Which of 12 crystals that contain tin has a band gap of 1.15 eV, within 0.20 eV? To answer this, LAK calculations in VASP 6.6.1 were run for one candidate at a time. The geometries came from an earlier relaxation with PBEsol. The mean atomic mass of each candidate was already known and is listed below.

```
candidate   structure  mean atomic mass (u)
CuAgPdSn        F-43m                    99
ZnSn3O4          Cmmm                    61
Sr2TiSnO6       Fm-3m                    44
CaMnSn         P4/nmm                    71
Hg2SnTeSe2       Imm2                   134
Si2SnO6            C2                    30
SnSiO4           Cmmm                    35
SiGeSn2O6          R3                    43
Sn2TeO5          C2/c                    56
WSnO5            Amm2                    55
La2FeSnS6       Fm-3m                    64
TiSnSe4        P222_1                    80
```

For crystals that contain tin, earlier results indicated that the band gap was mostly smaller when the mean atomic mass was higher. Candidates were picked on that basis. First, CuAgPdSn was calculated. Its band gap came out as 0.00 eV. Too low. A lower mean atomic mass was sought, and TiSnSe4, at 80 u, gave 1.26 eV. This was the crystal sought, and the search for 1.15 eV ended after two runs.